Among 11 crystals of space group Cmc2_1, we seek one whose effective electron mass is 0.231 mₑ within 0.030 mₑ, calculating candidates one by one with r2SCAN in the unnamed code. For each candidate the minimum direct gap has been computed before, and the results are set out here.

| candidate | minimum direct gap (eV) |
|---|---|
| Sr2MgSb2 | 1.481 |
| Sc3BN4 | 1.653 |
| In3As2P | 0.452 |
| Ti2N2O | 2.505 |
| Sr2YInTe5 | 1.268 |
| Ag2SnSeS2 | 0.459 |
| La2Ti2O7 | 3.423 |
| Ge2N2O | 3.524 |
| ZnPbF4 | 5.420 |
| BaZnF4 | 5.438 |
| Ba2MgAs2 | 1.326 |

Which candidate to try is decided with reference to crystals of space group Cmc2_1, for which earlier work shows that a larger minimum direct gap is mostly accompanied by a larger effective electron mass.

1. Starting with Ag2SnSeS2, one obtains an effective electron mass of 0.092 mₑ.
2. The next candidate, Sr2YInTe5, has a larger minimum direct gap, namely 1.268 eV, since the last result was too low. Its value is 0.248 mₑ.

As the value lies within the tolerance of the target, this crystal is the one sought, found after two runs.